# Adjusting strain along [1-100] under uniaxial stress to obtain a given volume per atom for Ge3N4 (P6_3/m)

For Ge3N4 (P6_3/m), we seek the strain along [1-100] under uniaxial stress that brings the volume per atom to 12.61 Å³, allowing a deviation of 0.01 Å³. The values come from MACE calculations with MACE-MPA-0+D3(BJ). Calculations are available at 0, +1.2, +2.4 and +3.6 % and at no other settings.

At 0 %, the starting point, the result is 12.47 Å³. So far the result is too low. It is known that stretching a crystal usually gives it more volume, and this points the search toward +2.4 %. The value there is 12.56 Å³. A linear estimate from the last two results puts the target near +3.7 %. The closest setting that can be used is +3.6 %, where the result is 12.61 Å³. Since this falls within the tolerance, the search is complete.